A screen of films with (100) faces by net spin moment per atom

We looked among 9 films with (100) faces for one whose net spin moment per atom came to 2.074 μB, within 0.080 μB, calculating one candidate after another with RPBE in SIESTA. The atomic positions and cells came from an earlier relaxation with PBEsol. The table below shows the density of states near the Fermi level for every candidate, taken from earlier calculations.

```
candidate       crystal structure    film  DOS within 0.2 eV of the Fermi level (states/eV per atom)
NbVO4(100)                  I-4m2   5.8 Å                                                       0.27
Mn2Fe2Co(100)                C2/m  11.5 Å                                                       1.14
CoNiRu(100)                P2_1/m   8.7 Å                                                       1.54
Mn2Sb(100)                 P4/nmm   9.7 Å                                                       1.02
Ni4Pt(100)                   C2/m  10.8 Å                                                       1.60
Mn2FeSn(100)                 Ama2   6.3 Å                                                       0.93
Sr2NbRuO6(100)               I4/m  11.1 Å                                                       0.30
VO2(100)                 P4_2/mnm  11.3 Å                                                       0.42
TiNbO4(100)                 I-4m2   5.9 Å                                                       0.36
```

Earlier results for films with (100) faces showed that those with a higher density of states near the Fermi level mostly had a larger net spin moment per atom, and this guided the choice. Mn2Sb(100) was calculated first. Its net spin moment per atom came to 1.677 μB. With the result too low, the next pick was Mn2Fe2Co(100), whose density of states near the Fermi level was higher at 1.14 states/eV per atom. It gave 2.130 μB. With that result, the search had found its crystal after two runs.